# Tuning the mean nearest-neighbour distance of TaWAs2Cl2 (P-6m2) by pressure

Goal: find the pressure at which TaWAs2Cl2 (P-6m2) has a mean nearest-neighbour distance of 2.603 Å, within 0.001 Å. We use PBE+D3(BJ) calculations in VASP 6.6.1. Values are available at 0, 2, 4, 6 and 8 GPa. Other settings have no entries.

The first run, at 0 GPa, gives 2.626 Å. The current value is too high. The next setting is 4 GPa, because pressure usually brings the atoms closer together. The result is 2.610 Å. The last two runs give a linear estimate of about 5.7 GPa. The next run is at 6 GPa, the nearest available setting. It gives 2.603 Å. The target is met within the tolerance. The search ends after three runs.